Identification of a crystal of prescribed effective electron mass among crystals that contain germanium

Calculations with r2SCAN in VASP 6.6.1 were performed for one candidate at a time, in order to identify among 11 crystals that contain germanium one whose effective electron mass is 0.163 mₑ, within 0.010 mₑ. The structures used had been relaxed beforehand with PBEsol. Earlier calculations have provided the band gap for each candidate. These values are given below.

| candidate | structure | band gap (eV) |
|---|---|---|
| MgGeN2 | R-3m | 2.99 |
| ZrSi2GeO8 | I-4m2 | 2.17 |
| GeSnO4 | P2_1/m | 1.96 |
| Hf4Si2GeSnO16 | P-4m2 | 4.36 |
| Ge2SnN4 | Pm | 1.54 |
| HfSiGe2O8 | P3m1 | 3.98 |
| Hf2GeSnO8 | Immm | 2.68 |
| Al2SiGeO7 | Cm | 4.41 |
| MgCdGeSnO6 | R3 | 2.21 |
| Si3Ge3N8 | R-3m | 3.18 |
| Sr4GeBr4 | P-43m | 0.43 |

For crystals that contain germanium, earlier results indicate that the effective electron mass is mostly larger where the band gap is larger. This was taken into account when the candidates were chosen.

The calculation for GeSnO4, taken first, gave 0.250 mₑ. As the value exceeded the target, Ge2SnN4, whose band gap is smaller at 1.54 eV, was calculated next and gave 0.203 mₑ. Too high a result led to the choice of a crystal with a smaller band gap, namely Sr4GeBr4 (0.43 eV), which yielded 0.168 mₑ. With this, the sought crystal was found after three runs in total.